The task is to find the pressure at which Rb2O (antifluorite) has a minimum direct gap of 2.07 eV, to within 0.02 eV. The minimum direct gap is calculated with LDA in Elk. The crystal structures were relaxed beforehand with HSE06. We are restricted to runs at 0, 0.5, 1, 1.5 and 2 GPa.

A first run is made at 1.5 GPa, and it gives 2.15 eV. Too high so far. To learn which way the value moves, we make a second run at 0.5 GPa, which gives 1.99 eV. A linear estimate based on the last two runs gives about 1.00 GPa. Running at the nearest setting, 1 GPa, yields 2.07 eV. No more runs are needed, since this result is within the tolerance of the target.

To close, the runs are gathered in one table, kept in the order in which they were made.

```
pressure (GPa)  minimum direct gap (eV)
1.5                                2.15
0.5                                1.99
1                                  2.07
```